I want to find the pressure at which PtRu9 (P-6m2) has a mean nearest-neighbour distance of 2.620 Å, to within 0.001 Å. The runs use r2SCAN in VASP 6.6.1. The calculations can be set up at 0, 2.5, 5 and 10 GPa, and at no other settings.

The run at 2.5 GPa comes out at 2.625 Å.

The value so far is too high. Since pressure usually brings the atoms closer together, the next run moves to 5 GPa, which gives 2.620 Å.

This lies within the tolerance of the target, so the search ends here.